# The pressure at which Hf2N (rutile) reaches a target lattice parameter a

We sought the pressure at which the lattice parameter a of Hf2N (rutile) reaches 5.29 Å, within 0.01 Å, using PBEsol calculations in VASP 6.6.1. The accessible settings are restricted to 0, 4, 8 and 16 GPa.

The first run, at 16 GPa, gave 5.17 Å.

So far the result is too low. It is known that pressure usually shortens the lattice parameters. The search therefore moves to 8 GPa. There the value is 5.22 Å.

From the last two runs, a linear estimate puts the target at about -3.2 GPa. The run at the nearest setting, 0 GPa, yielded 5.29 Å.

This meets the tolerance. In total, the search required three runs.